Which of 10 crystals of space group P-43m has a band gap of 4.70 eV, within 0.10 eV? The band gap is calculated with HSE06 in PySCF, one candidate at a time. Structural relaxation was done in advance, with PBE.

Known beforehand for all candidates is the mean atomic mass, given here:

\begin{tabular}{lr}
\hline
candidate & mean atomic mass (u) \\
\hline
ScIn3N4 & 56 \\
In4PN3 & 67 \\
Al4As3P & 45 \\
SiSn7 & 107 \\
Al3BN4 & 18 \\
Si3Ge5 & 56 \\
AlIn3P4 & 62 \\
Al3InN4 & 31 \\
TaCu3S4 & 62 \\
Al4AsP3 & 34 \\
\hline
\end{tabular}

The choice of the next candidate follows a trend from earlier results for crystals of space group P-43m: where the mean atomic mass is higher, the band gap is mostly smaller. The first candidate is Si3Ge5. Its band gap comes out as 0.91 eV. Since the value is below the target, the search moves to a lower mean atomic mass. Al3BN4, at 18 u, yields 4.63 eV. This crystal is the one sought, and the search stops after two runs.